**Which of the crystals of space group P6_3mc that contain nitrogen has the wanted band gap**

Target: a band gap of 6.41 eV, within 0.20 eV. Candidates: 12 crystals of space group P6_3mc that contain nitrogen. Each is calculated in turn with HSE06@PBE in GPAW. All geometries come from an earlier relaxation with PBEsol.

Candidates with their known mean atomic mass:

| candidate | mean atomic mass (u) |
|---|---|
| Al2BN3 | 18 |
| Al3BN4 | 18 |
| Al2InN3 | 35 |
| Al3InN4 | 31 |
| In2BN3 | 47 |
| AlB3N4 | 14 |
| Ga5C3N | 44 |
| Al5C3N | 21 |
| NaSnN | 52 |
| Al2GaN3 | 28 |
| AlGa2N3 | 35 |
| GaInN2 | 53 |

Among crystals of space group P6_3mc that contain nitrogen, a higher mean atomic mass has mostly gone with a smaller band gap in earlier results. The choice follows this trend.

The first candidate is NaSnN, with a band gap of 1.71 eV. Since the value is too low, Al2BN3 is tried next for its lower mean atomic mass of 18 u. It gives 5.63 eV. Too low. Next comes AlB3N4, with a lower mean atomic mass of 14 u. Result: 6.36 eV. This is the crystal that was looked for, so the search ends.